### Determination of the biaxial strain in the (0001) plane yielding a specified volume per atom for ScInN2 (R-3m)

For ScInN2 (R-3m), the biaxial strain in the (0001) plane that brings the volume per atom to 12.271 Å³ within 0.020 Å³ was sought through calculations with PET-OMat-S in UPET. No settings other than -2.4, -1.6, -0.8 and 0 % can be used in the calculations.

The first run, at −1.6 %, gave 11.996 Å³. The result up to this point was too low. This, together with the fact that stretching a crystal usually gives it more volume, led to −0.8 % being calculated next, and 12.139 Å³ was obtained. According to a straight line through the two latest results, the target lies at about −0.06 %. At 0 %, the nearest possible setting, 12.279 Å³ was obtained. The target is thus reached at 0 %, with 12.279 Å³.